# Finding the biaxial strain in the (001) plane at which SrRuO3 (I4/mcm) reaches a target maximum atomic spin moment

At what biaxial strain in the (001) plane does SrRuO3 (I4/mcm) reach a maximum atomic spin moment of 1.075 μB, within 0.005 μB? Calculations with PW91 in SIESTA 5.4.2 can answer that, as follows. For the structures themselves, a relaxation with PBEsol was done first, and these calculations start from it. Runs can be set up at 0, +0.75, +1.5 and +2.25 %, but not at any setting other than these.

The first calculation is at 0 % and yields 1.085 μB. The first run used a setting at one end of the range, and its value came out too high. That leaves only the settings on one side, so the next run uses +1.5 %. It gives 0.995 μB. Going between 0 % and +1.5 %, where the target must lie, the run at +0.75 % gives 1.062 μB. The neighbouring settings 0 % and +0.75 % give results on either side of 1.075 μB, but both miss the tolerance, and there is nothing in between to try. The better of the two is 0 %, with 1.085 μB. Linear interpolation between them suggests the target would be reached at about +0.33 %.

The full list of runs, in the order they were carried out, is below.

```
strain (%)  max. spin moment of an atom (μB)
0                                      1.085
1.5                                    0.995
0.75                                   1.062
```